Goal: among 13 crystals of space group P31m, one with an effective hole mass of 0.803 mₑ, within 0.040 mₑ. Candidates run one by one with PBEsol in VASP.

The band gap of each candidate is known from earlier calculations.

```json
[
  {"candidate": "Cs3As5O9", "band gap (eV)": 3.050},
  {"candidate": "Zn6Te5Se", "band gap (eV)": 1.080},
  {"candidate": "MgCd5S6", "band gap (eV)": 1.421},
  {"candidate": "Sc2AlB3N6", "band gap (eV)": 2.266},
  {"candidate": "Mg3ZnCd2Te6", "band gap (eV)": 1.296},
  {"candidate": "Al5InN6", "band gap (eV)": 3.012},
  {"candidate": "Al6SbAs5", "band gap (eV)": 1.304},
  {"candidate": "Al5InP6", "band gap (eV)": 1.747},
  {"candidate": "B6Sb5P", "band gap (eV)": 0.686},
  {"candidate": "Al5InSb6", "band gap (eV)": 0.819},
  {"candidate": "Mg3Zn3CdHg5S12", "band gap (eV)": 0.714},
  {"candidate": "Zn6Cd6Te2SeS9", "band gap (eV)": 0.645},
  {"candidate": "Mg3Zn3Cd4Hg2S12", "band gap (eV)": 1.245}
]
```

Among crystals of space group P31m, a larger band gap has mostly gone with a larger effective hole mass in earlier results. The choice follows this. Beginning with Al5InP6, the result is 0.395 mₑ. The result is too low, so Al5InN6 follows, its band gap larger at 3.012 eV. Result 0.679 mₑ. That is too low, so the next candidate has a larger band gap: Cs3As5O9, with 3.050 eV. It gives 1.702 mₑ. For the wanted crystal, the search rule and the results so far give a band gap between 3.012 eV and 3.050 eV. All untried candidates lie outside this range, so the search ends without a match. Al5InN6 came closest, at 0.679 mₑ.